My aim was a crystal with a formation energy of -0.33 eV/atom, within 0.06 eV/atom, chosen from 14 crystals that contain molybdenum. I calculated each candidate's formation energy in turn with PBE in Quantum ESPRESSO. I started from earlier calculations, which provide the volume per atom of every candidate, as listed below.

\begin{tabular}{lrr}
\hline
candidate & structure & volume per atom (Å³) \\
\hline
MoSn2 & P6\_222 & 19.9 \\
CoMoSi & Pnma & 12.6 \\
TiAu2MoO6 & P4/mmm & 12.1 \\
Ti3Mo3Ge5 & Cm & 18.4 \\
NbRu2Mo & P4mm & 15.7 \\
AlMo6Si & Pm-3 & 15.0 \\
CrMoN2 & P3m1 & 9.2 \\
AgMo3 & Cu3Au type & 15.9 \\
Ni2RuMo3Si3 & P3m1 & 15.2 \\
Cr2MoN3 & P-62c & 9.0 \\
TiMo2 & Fmmm & 15.9 \\
TaMoN2 & P-3m1 & 10.5 \\
MoSiGe & I4mm & 14.5 \\
ReMoO5 & Cc & 11.8 \\
\hline
\end{tabular}

For crystals that contain molybdenum, earlier results show a clear tendency: a larger volume per atom mostly comes with a higher formation energy. I let this guide the choice.

First up is MoSn2, with a formation energy of 0.20 eV/atom. That is too high, so next comes a crystal with a smaller volume per atom: TiMo2, with 15.9 Å³. It gives -0.07 eV/atom. The linear estimate from the last two results is a volume per atom of about 12.0 Å³. TiAu2MoO6, with 12.1 Å³, is nearest among those left and gives -1.26 eV/atom. That is too low, so next comes a crystal with a larger volume per atom: NbRu2Mo, with 15.7 Å³. It gives 0.05 eV/atom. A linear estimate points to a volume per atom of roughly 14.7 Å³. Among the remaining crystals, MoSiGe is closest at 14.5 Å³, and its result is -0.29 eV/atom. This is the crystal I was looking for, and the search ends after five runs.